Suppose we need the minimum optical phonon frequency of C (R-3m) to be 802 cm⁻¹, within 1 cm⁻¹. Calculations with LDA in SIESTA 5.4.2 tell us which biaxial strain in the (0001) plane achieves this. Calculations are available only at the following settings: -2, -1, 0, +1 and +2 %.

At -2 %, the first run gives 795 cm⁻¹. The opening run was placed at the edge of the range of settings. Its result fell short of the target, which leaves only the settings on one side to explore. Moving to 0 % gives 809 cm⁻¹.

Drawing a straight line through the two most recent results, the target lies at roughly -1.0 %. At the nearest setting, -1 %, the result is 803 cm⁻¹. That is close enough to the target of 802 cm⁻¹, and the search stops.